### LaHf3Bi5 (P-62m): setting the volume per atom by pressure

Target: a volume per atom of 39.29 Å³ for LaHf3Bi5 (P-62m), within 0.20 Å³. The setting varied is pressure, and each run uses PBE in VASP. Runs can be performed only at 0, 1.5, 3 and 4.5 GPa.

At 3 GPa, the first result is 37.91 Å³. The value so far is too low. Since pressure lowers the volume per atom, the next setting is 0 GPa, which gives 40.77 Å³.

The straight line through the two most recent runs meets the target at about 1.6 GPa. At 1.5 GPa, the nearest setting, the result is 39.25 Å³. This is within the tolerance, so the search ends.